Screening crystals that contain tin by volume per atom

Which of 10 crystals that contain tin comes to a volume per atom of 37.7 Å³, give or take 0.9 Å³? To find out, PET-MAD-S 1.6 calculations in UPET are run for one candidate at a time.

What is known beforehand is the mean atomic mass of each candidate, as given below.

```
candidate            structure  mean atomic mass (u)
CdSnPb2S4               P4/mmm                    97
K2SnAs2                   Ibam                    69
Cu3Au2PdSn6                 R3                   117
MgSnO3        cubic perovskite                    38
Si5Ge4SnC2                  Pm                    48
LiMgAgSn                 F-43m                    64
SrSn2As2                  R-3m                    95
SnPbBiAs                   R3m                   152
Ge7Sn                       R3                    78
Mg4SiGe2SnN8                P1                    31
```

The choice is guided by earlier results for crystals that contain tin, in which the mean atomic mass and the volume per atom mostly rise together.

The crystal LiMgAgSn comes first, and its volume per atom turns out to be 18.6 Å³.

Since the result lies below the target, the next candidate should have a higher mean atomic mass. The crystal SnPbBiAs, with 152 u, gives 37.1 Å³.

This meets the target of 37.7 Å³ within the tolerance, so this crystal is the match, after two runs.